## Ba2Ti2Fe2As4O (I4/mmm): reaching a target volume per atom by varying the biaxial strain in the (001) plane

Which biaxial strain in the (001) plane gives Ba2Ti2Fe2As4O (I4/mmm) a volume per atom of 20.512 Å³? A result within 0.020 Å³ counts as a hit. Runs are made with CHGNet 0.3.0 in the chgnet package. Only a fixed set of settings is available. These are 0, +1.2, +2.4 and +3.6 %.

The first setting tried is 0 %. It yields 20.375 Å³. The last result was too low. The next step follows from the fact that stretching a crystal usually gives it more volume. We therefore try +1.2 %. The run gives 20.526 Å³. This result matches 20.512 Å³ within the tolerance. So the search is complete.